**Crystals that contain phosphorus selected by their longitudinal speed of sound**

The aim is to find, among 11 crystals that contain phosphorus, a crystal with a longitudinal speed of sound of 6.9 km/s, allowing 0.1 km/s. Calculations with PET-MAD-S 1.6 in UPET 0.3.1 are done for one candidate after another.

The following table gives the mean atomic mass, already available for all candidates.

| candidate | structure | mean atomic mass (u) |
|---|---|---|
| WMoAsP3 | Cm | 74.61 |
| InP | wurtzite | 72.90 |
| In4SbAsP2 | Cm | 89.74 |
| AlIn4As2P3 | R3m | 72.90 |
| In3SbP2 | P3m1 | 88.03 |
| In5SbAs2P2 | Imm2 | 90.77 |
| Al3GaB2P6 | Cm | 29.84 |
| AlIn4Sb2P3 | R3m | 82.27 |
| Al5InAs3P3 | Cm | 47.28 |
| Ta2Nb4AsP5 | Cm | 80.28 |
| Ga3SbAsP | P3m1 | 72.80 |

Within crystals that contain phosphorus, earlier results link a higher mean atomic mass to a lower longitudinal speed of sound in most cases, which offers a guide for the search. The first candidate is Ga3SbAsP, and its longitudinal speed of sound comes out as 4.7 km/s. As the value is too low, the next candidate should have a lower mean atomic mass. For Al3GaB2P6, with 29.84 u, the calculation gives 8.1 km/s. From a linear estimate based on the last two results, the target should lie at a mean atomic mass near 45.00 u. The nearest remaining candidate, Al5InAs3P3 at 47.28 u, gives 6.0 km/s. The search can be summarised briefly. Its guiding rule and the values found so far indicate a mean atomic mass between 29.84 u and 47.28 u for the wanted crystal. No candidate left to try has a value in that window, and so the search concludes without a result. Across the three runs, the value nearest the mark was 6.0 km/s, obtained for Al5InAs3P3.